The question is which of 12 single layers that contain sulfur reaches an ionisation energy of 6.879 eV, with a tolerance of 0.070 eV. PBE0@PBE calculations in GPAW 26.7.0 test one candidate at a time. The calculations start from structures already relaxed with PBE.

Earlier calculations supply the band gap for all candidates, which are listed here.

```
candidate      band gap (eV)
Ge4TeS3                2.376
Sn2Se3S                2.090
Hf3TeSeS4              2.284
BiSb5S9                1.749
Bi4Se3S3               2.122
Zr2Se3S                2.118
Sb4SeS5                1.726
HfPt2S6                3.087
Sb4Te5S                1.880
Sn2SeS3                2.662
Bi2Sb2Te2SeS3          1.380
SnS2                   3.084
```

Earlier results for single layers that contain sulfur link band gap and ionisation energy: where the band gap is larger, the ionisation energy is mostly higher. This rule guides the search.

Sb4SeS5 comes first. Its ionisation energy is 6.461 eV. Too low, so the search moves to a larger band gap. Sn2Se3S, at 2.090 eV, gives 6.926 eV. This crystal meets the target within the tolerance, which ends the search.